The aim is to find the biaxial strain in the (001) plane at which CoCu2SnSe4 (C2) has a volume per atom of 23.32 Å³, within 0.03 Å³. Method: SevenNet-0 in SevenNet. The available settings are 0, +1, +2 and +3 %, and no others can be run.

The first run, at 0 %, gives 23.12 Å³. So far the result is too low. Because stretching a crystal usually gives it more volume, the search moves to +2 %, which gives 23.55 Å³.

A linear estimate from the last two runs puts the target near +0.9 %. The closest setting, +1 %, gives 23.33 Å³. That result is close enough to 23.32 Å³. The search stops after three runs.

The runs, in the order in which they were carried out, are as follows.

<table>
<tr><th>strain (%)</th><th>volume per atom (Å³)</th></tr>
<tr><td>0</td><td>23.12</td></tr>
<tr><td>2</td><td>23.55</td></tr>
<tr><td>1</td><td>23.33</td></tr>
</table>